Setting the Fermi velocity of MgIn (P4/mmm) through the strain along [001] under uniaxial stress

Search over strain along [001] under uniaxial stress for MgIn (P4/mmm), target Fermi velocity 12.710 ×10⁵ m/s within 0.009 ×10⁵ m/s, using PBE in Elk 10.4.9. Runs are possible only at -1.5, -1, -0.5 and 0 %.

Beginning at 0 %: 12.570 ×10⁵ m/s.

Since the first run already sat at an end of the range and came out too low, the search can only move the other way. −1 % gives 12.707 ×10⁵ m/s. The target of 12.710 ×10⁵ m/s is met within tolerance, so the search stops here.